### Worked example: a target mean nearest-neighbour distance among crystals that contain oxygen

Among 12 crystals that contain oxygen, we seek a mean nearest-neighbour distance of 1.8793 Å, within 0.0100 Å. Each trial is one PBE calculation in VASP. The candidates, with their known mean atomic mass:

```
candidate  structure  mean atomic mass (u)
Li2TiMoO6         R3                 25.37
SiGeSn2O8       C2/m                 38.84
Sr2ZrVO6      P4/mmm                 41.34
Zr3Hf2O10     I4/mmm                 52.71
TiWO4           P2/c                 49.28
TaSn2BiO6       Pmm2                 72.33
MgGa2O4       spinel                 32.54
Zr3Hf2O10       C2/m                 52.71
MgZnO2         P-6m2                 30.42
Li2MnFeO4      I-4m2                 23.58
Hf2InAgO6      I-42m                 67.57
MnSnAs2O8       C2/m                 37.62
```

Use the trend found earlier for crystals that contain oxygen: a higher mean atomic mass mostly means a larger mean nearest-neighbour distance. We start with MnSnAs2O8: 1.7707 Å. Since the value is too low, TiWO4 follows, its mean atomic mass being higher at 49.28 u. It yields 1.9461 Å. By a straight line through the last two points, the target needs a mean atomic mass near 44.84 u. Sr2ZrVO6, with 41.34 u, is closest among the rest and yields 2.1409 Å. The value for Sr2ZrVO6 is further off than before, against the rule of thumb. Mean atomic mass is not all that matters, and the search continues. Since the value is too high, SiGeSn2O8 follows, its mean atomic mass being lower at 38.84 u. It yields 1.8795 Å. This crystal meets the tolerance and ends the search.